Finding a crystal of chosen minimum optical phonon frequency among crystals that contain arsenic

One candidate at a time, the minimum optical phonon frequency of 12 crystals that contain arsenic is calculated with PET-OMat-S in UPET until one comes to 26.81 cm⁻¹ within 4.00 cm⁻¹. The table sets out the bulk modulus of every candidate, as known from earlier calculations.

| candidate | structure | bulk modulus (GPa) |
|---|---|---|
| GaIn6SbAs6 | R3m | 48.00 |
| Ga3In3As4P2 | Cm | 55.34 |
| Al2Ga3BiAs4 | R3m | 54.96 |
| Rh4SiAs | R-3m | 191.26 |
| Al2CuAsTe2 | I-4m2 | 56.29 |
| Ga5As4N | R3m | 65.67 |
| Al6AsP2N3 | P31m | 106.02 |
| Al5InAs4P2 | Pmm2 | 68.10 |
| Al4SbAs2P | Cm | 64.30 |
| Al4GaAs5 | Cm | 65.19 |
| AlGa4As3P2 | I-4m2 | 66.01 |
| Ni2PbAs2H2O10 | C2/m | 76.66 |

In crystals that contain arsenic, as earlier results show, a higher minimum optical phonon frequency mostly accompanies a higher bulk modulus. The search uses this as a guide.

1. A first calculation, for Rh4SiAs, gives 116.64 cm⁻¹.
2. Above target. Next is Ni2PbAs2H2O10, whose bulk modulus is lower, at 76.66 GPa. It returns 69.88 cm⁻¹.
3. Too high, so the search moves to a lower bulk modulus and takes GaIn6SbAs6, with 48.00 GPa. The result is 24.16 cm⁻¹.

The result is close enough to the target, and the search among crystals stops here.